**Matching a set electron affinity among films that contain tellurium**

Goal: find which of 12 films that contain tellurium has an electron affinity of 4.59 eV, within 0.05 eV. The electron affinity is calculated for one candidate at a time with PBE in VASP. The crystal structures had been relaxed with PBEsol before these calculations. Known band gap of the candidates, taken from earlier calculations:

| candidate | crystal structure | film | band gap (eV) |
|---|---|---|---|
| CdPbTe2(11-20) | R-3m | 4.4 Å | 1.0 |
| ZnCdTeSe(11-20) | P3m1 | 4.3 Å | 2.4 |
| SiTe2(110) | I-42d | 11.1 Å | 1.0 |
| HgCdTe2(11-20) | – | 9 Å, Te at the surface | 1.0 |
| Cd3TeSeS(11-20) | P3m1 | 6.5 Å | 1.6 |
| HgTe(10-10) | wurtzite | 15.9 Å | 0.2 |
| SnPb2TeSe2(010) | Imm2 | 9.3 Å | 0.4 |
| CrCdTeS(11-20) | P3m1 | 7.6 Å | 0.3 |
| YAgTe2(100) | P-42_1m | 17.3 Å | 0.7 |
| AlInTeC(11-20) | R3m | 3.9 Å | 1.4 |
| Pb2TeS(010) | C2/m | 17.6 Å | 0.8 |
| ZnTe(11-20) | wurtzite | 10.7 Å | 2.0 |

Earlier results for films that contain tellurium show that those with a larger band gap mostly have a smaller electron affinity. This guides the choice.

1. First candidate: ZnCdTeSe(11-20), with an electron affinity of 3.31 eV.
2. Since the value is too low, SnPb2TeSe2(010) is tried next for its smaller band gap of 0.4 eV. It gives 3.74 eV.
3. That is below the target, so the next candidate should have a smaller band gap: HgTe(10-10), whose band gap is 0.2 eV. It gives 4.59 eV.

That matches the target of 4.59 eV within the tolerance. Search done after three runs.